For Ba2HfPbO6 (P4/mmm), the biaxial strain in the (001) plane is sought at which the mean nearest-neighbour distance comes to 2.3100 Å within 0.0010 Å. The runs use PBE in the unnamed code. Calculations are available only at the following settings: 0, +1, +2 and +3 %.

The run at +3 % comes first and gives 2.3129 Å. The value so far is too high. Since stretching a crystal usually moves its atoms apart, the next run uses +1 %, which gives 2.2974 Å. The runs at +1 % and +3 % lie on either side of the target. At +2 %, in between, the value is 2.3063 Å. Between the adjacent settings +2 % and +3 % the result passes through 2.3100 Å, but neither setting gives a value within the tolerance. The best available choice is +3 %, at 2.3129 Å. The target would be reached at about +2.6 % on a straight line between the two results.